## Which of the crystals of space group P1 comes closest to the wanted mean nearest-neighbour distance

The goal is a crystal with a mean nearest-neighbour distance of 2.28 Å, within 0.03 Å, from among 10 crystals of space group P1. Each candidate is computed separately using MACE-MPA-0 in MACE. Listed below is the mean atomic mass, already available, for each candidate.

| candidate | mean atomic mass (u) |
|---|---|
| Cs4Na3LiSi2O8 | 44.0 |
| SiGe2CN4O2 | 27.3 |
| TaNbO5 | 50.6 |
| La8Se3S5O4 | 78.6 |
| ZrHfCN | 73.9 |
| Si2GePbN4O2 | 42.4 |
| BiSbAsPO10 | 42.6 |
| GeO2 | 34.9 |
| Co2Ni2SiGe3 | 60.2 |
| In2CuSe3Br | 87.1 |

The choice is guided by earlier results for crystals of space group P1. In these, a higher mean atomic mass mostly accompanies a larger mean nearest-neighbour distance.

The calculation for Si2GePbN4O2, the first candidate, yields 1.74 Å. A value below the target calls for a higher mean atomic mass. The choice is ZrHfCN, whose mean atomic mass is 73.9 u, and its result is 2.29 Å. This crystal is the one sought, and the search ends.